# Biaxial strain in the (001) plane needed for a chosen density in Ge2SnPbSe4 (Pm)

Question: at which biaxial strain in the (001) plane does the density of Ge2SnPbSe4 (Pm) reach 5.859 g/cm³, within 0.009 g/cm³? We answer this with rVV10 calculations in the unnamed plane-wave code. Runs are only possible at 0, +0.75, +1.5 and +2.25 %.

We start at 0 %. The result is 5.990 g/cm³. So far the result is too high. From physics, stretching a crystal usually lowers its density. The next setting is chosen on the side this points to. +1.5 % gives 5.862 g/cm³. The result falls within the tolerance. The search is done, with two runs in total.